Which of 16 crystals of three elements has a bulk modulus of 66 GPa, within 5 GPa? The bulk modulus is calculated with PW91 in SIESTA 5.4.2, one candidate at a time. Earlier calculations have already determined the mean nearest-neighbour distance of each candidate. These values are listed here.

```
candidate         structure  mean nearest-neighbour distance (Å)
TaNbBi2                Imm2                                 2.90
Al4As3P                  Cm                                 2.44
Cd2SeS               P4/mmm                                 2.82
Mg2SeS                  R3m                                 2.52
CaGa2Se4                I-4                                 2.53
TaNbC2               P4/mmm                                 2.24
LiNbO3                  R3c                                 1.94
MgSiP2                I-42d                                 2.35
Cd2SeS                  R3m                                 2.60
Li4Zr3Ti               I4mm                                 2.99
K10IN3                P-6m2                                 2.91
SnPbO3     cubic perovskite                                 2.25
BaPI                     Cc                                 2.93
KBaI3                P4/mbm                                 3.50
MgGeN2                 P3m1                                 1.91
AlInBi2                Amm2                                 3.09
```

For crystals of three elements, earlier results suggest that a larger mean nearest-neighbour distance usually comes with a lower bulk modulus, so the choice follows that trend.

The calculation for SnPbO3, the first candidate, gives a bulk modulus of 138 GPa. A candidate with a larger mean nearest-neighbour distance should bring the value down. The next one is Cd2SeS (R3m), whose mean nearest-neighbour distance is 2.60 Å, and it gives 51 GPa. From a linear estimate, the target corresponds to a mean nearest-neighbour distance of roughly 2.54 Å. We therefore calculate CaGa2Se4, whose mean nearest-neighbour distance of 2.53 Å is nearest to this, and obtain 27 GPa. Against the rule of thumb, CaGa2Se4 lies further from the target than the previous candidate. Factors other than the mean nearest-neighbour distance also play a part. The search continues. Since the value falls short of the target, we turn to a crystal with a smaller mean nearest-neighbour distance, MgSiP2 (2.35 Å). Its result is 70 GPa. With a result this close to 66 GPa, this crystal is the one looked for, and the search is complete.